# The mean nearest-neighbour distance of Nb (bcc) as a function of thickness of a film with (110) faces: work so far

Using PBE in GPAW, we search for the thickness of a film with (110) faces that brings the mean nearest-neighbour distance of Nb (bcc) to 2.686 Å, accepting any result within 0.007 Å. We can run the calculation at 4.7, 9.4, 14 and 18.7 Å, but not at settings between these values.

At 18.7 Å, the starting point, the result is 2.821 Å. The first run already used the setting at the end of the range, and its value came out too high. Only settings on one side remain, so the next run used 9.4 Å, which gave 2.768 Å. We are closer but not there yet, so we continued in the same direction to 4.7 Å. It gives 2.684 Å. The value is within the tolerance, and we stopped the search at this point, after three runs in total.